**Identification of a crystal with a specified shear modulus among crystals that contain platinum**

Among 11 crystals that contain platinum, the one with a shear modulus of 52.19 GPa, within 2.00 GPa, is sought. The shear modulus is calculated with MACE-MPA-0 in MACE 0.3.16 for one candidate at a time. Below, each candidate is listed with its volume per atom from earlier calculations.

```
candidate      structure  volume per atom (Å³)
Ni2PdPtSi2Ge2         Pm                  14.4
TiPdPt2             P4mm                  15.5
ZnPt5Si           P4/mmm                  15.4
FeCoNi2Pd2Pt2       Pmmm                  13.6
MgScPtSi          P6_3mc                  17.5
Mn3Ni8Pt            C2/m                  11.9
Pt3Si2              Cmcm                  15.3
Ta3Pt3SiGe2          P-6                  15.9
Ti5Ni4Pt4Ge3          Pm                  14.6
PdPt5Sn8            P2/m                  21.9
MnPtSn          P4_2/mmc                  20.6
```

Candidates are selected using a trend found in earlier results for crystals that contain platinum: those with a larger volume per atom mostly have a lower shear modulus. The search starts with ZnPt5Si, which gives 65.65 GPa. This result is above the target, so a crystal with a larger volume per atom is taken next: MgScPtSi, whose volume per atom is 17.5 Å³. It gives 52.59 GPa. The target is thereby met within the tolerance, and this crystal is taken as the one looked for.